## Films that contain lead selected by their electron affinity

One by one, 14 films that contain lead are calculated with PBE in VASP, with the goal of finding an electron affinity of 2.55 eV within 0.09 eV.

Earlier calculations provide the band gap for all of the candidates, summarised in the table that follows.

| candidate | crystal structure | film | band gap (eV) |
|---|---|---|---|
| SnPb2Te2Se(10-10) | P-3m1 | 11.8 Å | 0.39 |
| SnPbSeS(11-20) | R3m | 4.3 Å | 1.39 |
| Pb3TeSeS(11-20) | P3m1 | 6.6 Å | 0.70 |
| CaPbO2(100) | Pmma | 7.4 Å | 1.46 |
| SnPbTe3(11-20) | R3m | 6.5 Å | 0.33 |
| PbCO3(001) | Pnma | 12.8 Å | 3.25 |
| Na6HgPb2O6(110) | – | 7 Å, Pb at the surface | 1.37 |
| GePbSe2(110) | P4/mmm | 14.9 Å | 0.46 |
| Si5PbC6(10-10) | P31m | 9.6 Å | 1.51 |
| MgPb2Te2Se(110) | I4mm | 9.4 Å | 0.74 |
| Pb6Te2SeS3(100) | C2/m | 13.2 Å | 0.95 |
| Pb3TeSe2(100) | Immm | 4.5 Å | 1.15 |
| YTaPb2O6(010) | Amm2 | 6.2 Å | 3.30 |
| Pb2TeS(11-20) | R-3m | 4.4 Å | 1.53 |

Earlier results give a useful pointer here: among films that contain lead, those with a larger band gap tend, in most cases, to have a smaller electron affinity. The search starts with Pb6Te2SeS3(100), whose electron affinity is found to be 3.73 eV. This is too high, so a crystal with a larger band gap is chosen next: PbCO3(001), with a band gap of 3.25 eV. It gives 2.65 eV. Being above the target, this result leads us to YTaPb2O6(010), which has a larger band gap of 3.30 eV. The calculation returns 2.19 eV. The search can be summarised briefly. Its guiding rule and the values found so far indicate a band gap between 3.25 eV and 3.30 eV for the wanted crystal. No candidate left to try has a value in that window, and so the search concludes without a result. Across the three runs, the value nearest the mark was 2.65 eV, obtained for PbCO3(001).